The biaxial strain in the (001) plane at which V2ZnCdO7 (C2) reaches a target band gap

For V2ZnCdO7 (C2), we search for the biaxial strain in the (001) plane that gives a band gap of 2.22 eV within 0.01 eV. The calculations use LDA in VASP. The available settings are 0, +0.75, +1.5 and +2.25 %, and no others.

Our first run uses 0 % and returns 2.18 eV. A first result below the target at the outermost setting leaves only one direction open. The search therefore turns to +1.5 % and finds 2.26 eV. A straight line through the last two runs reaches the target at about +0.75 %. The nearest available setting is +0.75 %, and it gives 2.23 eV. This lies within the tolerance of the target, so the search ends.